This section records a search among 11 crystals that contain sulfur for one with a density of 3.37 g/cm³, within 0.20 g/cm³. Each candidate was calculated in turn with PET-OMAD-S in UPET. Below, each candidate is listed with its known mean atomic mass.

| candidate | structure | mean atomic mass (u) |
|---|---|---|
| Re3Sb2S3 | P-62m | 112.3 |
| PtSO | Cmmm | 81.0 |
| BeHgS2 | P4/mmm | 68.4 |
| Zn8SeS7 | P3m1 | 51.7 |
| V4GaS8 | F-43m | 40.8 |
| Pb4SeS3 | R-3m | 125.5 |
| TaNbW2S8 | Cmmm | 74.8 |
| YPbS2 | P4/mmm | 90.1 |
| SiS2 | rutile | 30.7 |
| Zn2CdSeS2 | Imm2 | 64.4 |
| Mg5TeS4 | I4/m | 37.7 |

For crystals that contain sulfur, earlier results indicate that a higher mean atomic mass mostly goes with a higher density, and I chose the candidates with this in mind. For the first candidate, Zn2CdSeS2, the density is 4.87 g/cm³. Since the result is too high, the next candidate has a lower mean atomic mass. I chose V4GaS8 (40.8 u), which gives 4.09 g/cm³. Too high, so I looked for a lower mean atomic mass and took SiS2 (30.7 u). The result is 2.97 g/cm³. A straight line through the last two results puts the target at a mean atomic mass of about 34.3 u. Of the remaining candidates, Mg5TeS4 comes closest (37.7 u), and it gives 3.28 g/cm³. This crystal is the one I was looking for.